# Search over biaxial strain in the (100) plane for a chosen band gap of ZrSi2GeO8 (P2/m)

For ZrSi2GeO8 (P2/m), the biaxial strain in the (100) plane is varied until the band gap reaches 1.38 eV within 0.01 eV. Each run is a PBE calculation in VASP. At present, the runs are limited to -2, -1, 0, +1 and +2 %.

The first run, at +1 %, gives 1.49 eV. At this point the value is too high. To find out which way to go, a run at +2 % is added, and it gives 1.53 eV.

The last two runs, joined by a straight line, point to about -1.8 %. The nearest setting available is -2 %, and it gives 1.38 eV. This is within the tolerance, so the search ends here.